We are looking for a crystal among 11 crystals that contain zinc with an elastic constant C13 of 65.0 GPa, give or take 4.0 GPa. Each candidate is calculated in turn with MACE-MPA-0 in MACE 0.3.16.

Earlier calculations give the mean nearest-neighbour distance for each candidate:

| candidate | mean nearest-neighbour distance (Å) |
|---|---|
| V4ZnC3 (P6_3/mmc) | 2.12 |
| ScZn2PN4 (I-4) | 1.82 |
| CaZnCd2O4 (P3m1) | 2.14 |
| ZnPb3Te4 (R-3m) | 3.15 |
| ZnSnAs2 (I-42d) | 2.53 |
| LiZnFe2As2 (P4mm) | 2.44 |
| ZnSi2GeN4 (I-4) | 1.87 |
| Mg2ZnCoO4 (P4mm) | 2.14 |
| Ti12Zn2TlSn (P-6m2) | 2.89 |
| BaCaZn2Ge2 (P-6m2) | 2.81 |
| Zn5Cd2Ni5 (P-3m1) | 2.53 |

For crystals that contain zinc, earlier results suggest that the mean nearest-neighbour distance and the elastic constant C13 tend to move in opposite directions: a larger mean nearest-neighbour distance mostly means a lower elastic constant C13. That guides which candidate to try.

Starting with ZnSnAs2, we get 49.3 GPa. The result is below the target, so we move to a smaller mean nearest-neighbour distance and try LiZnFe2As2, at 2.44 Å. It gives 64.6 GPa. The result falls inside the tolerance, so this crystal is the one we were after.